## Finding a target minimum direct gap among crystals of space group Cm

Starting from 14 crystals of space group Cm, candidates were calculated one by one with r2SCAN in VASP 6.6.1 to find one with a minimum direct gap of 2.4 eV, within 0.1 eV. Before these calculations, all structures were relaxed with PBEsol. Known values of mean atomic mass for the candidates are listed below.

| candidate | mean atomic mass (u) |
|---|---|
| HfSn3O8 | 55.22 |
| Al5GaSb6 | 77.93 |
| ZrSnPb2O6 | 72.03 |
| Ge2Bi2Te3Se2 | 122.66 |
| Mg2ZnPbTe4 | 103.95 |
| Ge2Bi2Te4Se | 128.07 |
| Cs6ZnSnS6 | 83.85 |
| Ga2InN3 | 49.38 |
| LuY3Si6N8O6 | 34.09 |
| Al6Sb3AsP2 | 55.34 |
| AlInO3 | 37.96 |
| ZrGePb2N4 | 79.29 |
| ZnCd3Te4 | 114.13 |
| Bi2Sb2Te3S3 | 114.05 |

Among crystals of space group Cm, a higher mean atomic mass mostly went with a smaller minimum direct gap in earlier results, and the search made use of this.

The search began with Mg2ZnPbTe4, whose minimum direct gap came out as 1.9 eV. This was too low, so a crystal with a lower mean atomic mass came next: Cs6ZnSnS6, with a mean atomic mass of 83.85 u. It gave 2.4 eV. This was the crystal that had been looked for, and the search ended after two runs.